## Search over biaxial strain in the (110) plane for the target density of Mg2ZnCdO4 (P4/mmm)

For Mg2ZnCdO4 (P4/mmm), the biaxial strain in the (110) plane is varied until the density equals 5.509 g/cm³ within 0.010 g/cm³. Each run is a PBEsol calculation in VASP 6.6.1. Calculations can be carried out for -2, -1, 0, +1 and +2 % only, and at no other setting.

The search starts at 0 %, which gives 5.653 g/cm³. Status: too high. Because stretching a crystal usually lowers its density, the search moves to +1 %, which yields 5.583 g/cm³.

A straight line through the last two runs reaches the target at about +2.1 %. The nearest available setting is +2 %, which gives 5.511 g/cm³. This satisfies the tolerance, so no further runs are needed. Total: three runs.